At which pressure does the minimum direct gap of AlGaInN3 (P3m1) reach 0.86 eV, within 0.01 eV? This was determined by PBE calculations in Quantum ESPRESSO 7.5. Only the following settings can be computed: 0, 1.5, 3 and 6 GPa.

At 0 GPa, the initial calculation yields 0.81 eV. The value from the first run, taken at an end of the range, was too low. Since the search cannot go further in that direction, it proceeds to 3 GPa, where the value is 0.86 eV. The result is within the tolerance, so no further runs are needed. The search required two runs in total.